The task is to find the pressure that puts the mean nearest-neighbour distance of Sc2Sn2O7 (Fd-3m) at 2.0993 Å, with a tolerance of 0.0020 Å. We calculate with PBE, using VASP. The available settings are 0, 3, 6 and 12 GPa. There are no runs at any other setting.

The first run is at 3 GPa and gives 2.0909 Å. Current value: too low. The physics says that pressure usually brings the atoms closer together, so the next setting is 0 GPa, and it yields 2.1007 Å.

That meets the target of 2.0993 Å within the tolerance, which ends the search. Exactly 2.0993 Å lies at about 0.43 GPa, interpolated between runs.